Among 10 crystals that contain selenium, a crystal with an effective hole mass of 0.39 mₑ, within 0.03 mₑ, was sought. Candidates were calculated one after another using r2SCAN in VASP. These calculations started from structures that had already been relaxed with r2SCAN+rVV10. Earlier calculations had already given minimum direct gap for every candidate. These values are listed below.

| candidate | minimum direct gap (eV) |
|---|---|
| Ge3Te2Se (P3m1) | 0.728 |
| As2Te2Se (R-3m) | 0.653 |
| Ga3AsSeS2 (Cm) | 0.584 |
| GeBiSb3Se7 (P3m1) | 0.344 |
| Ge2Bi2Se5 (P-3m1) | 0.633 |
| Mo4Te7Se (Cm) | 0.982 |
| Ge3PbSe4 (Pm) | 1.118 |
| WMo3Se8 (Pmm2) | 1.339 |
| WSe2 (P6_3/mmc) | 1.593 |
| InGeBi3Se7 (P3m1) | 0.823 |

Candidates were picked using a trend seen in earlier results for crystals that contain selenium, where those with a larger minimum direct gap mostly showed a larger effective hole mass. For the first candidate, Mo4Te7Se, the calculated effective hole mass was 1.58 mₑ. Since the last result exceeded the target, GeBiSb3Se7 was tried next, as its minimum direct gap of 0.344 eV was smaller. It gave 0.22 mₑ. Since the last result fell short of the target, Ga3AsSeS2 was tried next, as its minimum direct gap of 0.584 eV was larger. It gave 0.41 mₑ. Its result lay close enough to the target of 0.39 mₑ, so this was the crystal that was looked for.